The target is a static permittivity of 43.36 for Sc2GaN3 (P-3m1), within 0.30, and the setting to find is the biaxial strain in the (0001) plane. The runs used PBEsol in Quantum ESPRESSO. Settings other than -1, -0.5, 0, +0.5 and +1 % cannot be run.

The first setting is 0 %. The result is 45.77.

The value lies above the target. To learn which way to go, a second run was made at +0.5 %, giving 47.32.

The last two runs give a linear estimate of about -0.78 %. The next run is at -1 %, the nearest setting, and gives 43.35.

That is within the tolerance of the target, so the search ends here.

The runs above, in the order they were done:

| strain (%) | static relative permittivity |
|---|---|
| 0 | 45.77 |
| 0.5 | 47.32 |
| -1 | 43.35 |